# Biaxial strain in its plane required for a target film height in GeSeS (single layer)

The aim was a film height of 2.89 Å for GeSeS (single layer), with a tolerance of 0.01 Å, reached by varying the biaxial strain in its plane. All runs were done in UPET 0.3.1 at the PET-OMat-S level. Runs were available for -1.5, 0, +1.5 and +3 %, and only for these.

At -1.5 %, the starting point, the result was 2.95 Å. The value from the first run was too high. That run had used an extreme setting, so all remaining settings lay on one side of it, and +1.5 % came next, giving 2.89 Å. The result lay within the tolerance of the target, so no further runs were made.